To establish the biaxial strain in the (0001) plane at which the density of CaCN2 (R-3m) equaled 2.23 g/cm³ to within 0.01 g/cm³, a series of r2SCAN calculations was run in VASP 6.6.1. Only the settings -0.8, 0, +0.8 and +1.6 % were available for the calculations.

A first calculation was performed at 0 % and yielded 2.28 g/cm³. Because stretching a crystal usually lowers its density and the last result was too high, the search proceeded to +0.8 %. This run gave 2.26 g/cm³. Drawing a straight line through the last two points gave an estimate of about +2.00 %. The nearest available setting was +1.6 %, which gave 2.23 g/cm³. This value fell within the tolerance, so the search was concluded after three runs.